The task is to find which of 12 crystals of space group P4/mmm has a formation energy of -1.3656 eV/atom, within 0.1000 eV/atom. We calculate the formation energy one candidate at a time with vdW-DF-cx in SIESTA 5.4.2. We have the mean atomic mass for all candidates in advance, as listed here.

| candidate | mean atomic mass (u) |
|---|---|
| HgSnTeSe | 131 |
| TaNbW2 | 160 |
| SnPbTe2 | 145 |
| SrNb2PbO6 | 58 |
| V2MnFe | 53 |
| TaNbN2 | 75 |
| Sr2TiRuO6 | 42 |
| Ni2W3 | 134 |
| V2MnCo | 54 |
| TlPt5Pb | 198 |
| AgBiTe2 | 143 |
| PtRu | 148 |

Within crystals of space group P4/mmm, a higher mean atomic mass mostly means a higher formation energy, as earlier results show. This trend steers the selection.

We start with TaNbW2, which gives -0.0800 eV/atom. That is too high, so the next candidate has a lower mean atomic mass: HgSnTeSe, at 131 u. It gives -0.3434 eV/atom. Above target. Next comes TaNbN2, with a lower mean atomic mass (75 u), and the result is -1.3369 eV/atom. The result lies within the tolerance, so this is the crystal we look for, found after three runs.